An effective electron mass of 0.50 mₑ, to within 0.03 mₑ, is the aim of a search among 16 crystals of three elements. Candidates are calculated one at a time with PBE+D3(BJ) in CP2K. All calculations were performed on structures relaxed with PBEsol. Values of the minimum direct gap, obtained in earlier calculations, are given for each candidate in the following table.

| candidate | structure | minimum direct gap (eV) |
|---|---|---|
| MgAl2O4 | spinel | 5.26 |
| Cd2As2O7 | C2/m | 2.00 |
| Ga3InO6 | Cm | 1.84 |
| Mg2AsI | R3m | 0.70 |
| NaInO2 | R-3m | 2.17 |
| SnSiO4 | C2 | 3.18 |
| Mg3Se2S | Cmc2_1 | 2.69 |
| CdSe2O5 | C2/c | 3.21 |
| Si2GeN4 | Cc | 3.56 |
| ZnCd7Te8 | P3m1 | 0.71 |
| K2Si2O5 | I4_1/a | 4.54 |
| ZnCO3 | R-3c | 4.63 |
| Zn2HgSe3 | Imm2 | 0.38 |
| LiAg7O4 | C2/m | 0.47 |
| InAsO4 | P3_121 | 2.50 |
| AlB2N3 | I-4m2 | 3.59 |

For crystals of three elements, a larger minimum direct gap has mostly been found together with a larger effective electron mass. The next candidate is chosen on this basis. Mg3Se2S is calculated first and yields 0.20 mₑ. The value lies below the target. The next candidate, K2Si2O5, has a larger minimum direct gap (4.54 eV) and yields 0.52 mₑ. The target is met by this crystal, so no further candidates are examined.